Screening crystals of the Cu3Au type for formation energy

The search looks among 11 crystals of the Cu3Au type for one with a formation energy of -0.45 eV/atom, within 0.02 eV/atom. Candidates are calculated one by one with WC in SIESTA 5.4.2. Below is the mean nearest-neighbour distance of each candidate, taken from earlier calculations.

```
candidate,mean nearest-neighbour distance (Å)
FeCo3,2.48
PdRh3,2.70
LaIn3,3.34
SrIn3,3.39
BaIn3,3.49
Ag3Sn,2.97
CaIn3,3.29
Pd3Pt,2.75
SrPb3,3.52
Zn3Al,2.72
Pt3Ru,2.75
```

Earlier results for crystals of the Cu3Au type show that those with a larger mean nearest-neighbour distance mostly have a lower formation energy. This trend guided the choice of candidates.

First, PdRh3 is calculated: 0.10 eV/atom. The target lies below this value, so SrPb3, at a larger mean nearest-neighbour distance of 3.52 Å, is calculated next: -0.44 eV/atom. This crystal meets the target of -0.45 eV/atom, so the search stops here.